### Biaxial strain in the (001) plane needed for a given volume per atom in GeSn5 (F222)

For GeSn5 (F222), the aim is to locate the biaxial strain in the (001) plane at which the volume per atom equals 24.931 Å³ within 0.030 Å³. The runs below were done with PET-OMAD-S in UPET. Calculations for this entry are available only at -3, -2, -1 and 0 %.

At 0 %, the starting point, the calculation yields 25.393 Å³. So far the result is too high. It is known that stretching a crystal usually gives it more volume, so −2 % is the natural next step, and it gives 24.937 Å³. This result lies within the tolerance, and the search ends.